# A target band gap among crystals of space group Ima2

Target: a band gap of 7.27 eV, give or take 0.20 eV. Candidates: 10 crystals of space group Ima2. Method: PBE in Quantum ESPRESSO, one crystal per run. The geometries come from an earlier relaxation with PBEsol, not from the method used for the values. The mean atomic mass of every candidate is already known:

```
candidate	mean atomic mass (u)
CO2	15
GeSnN2	55
Ta3CN2	97
TiSiO4	23
Pb2TeS	144
SnSiO4	35
Cs2SiAsP	80
Hg2TeS	140
SiO2	20
HfSnN2	81
```

In earlier results for crystals of space group Ima2, mean atomic mass and band gap mostly move in opposite directions: a higher mean atomic mass, a smaller band gap. That tells us where to look.

Starting with Pb2TeS, we get a band gap of 0.00 eV.

Below target. Next is CO2, with a lower mean atomic mass of 15 u. Result: 7.13 eV.

This is the crystal that was sought, with a value matching 7.27 eV.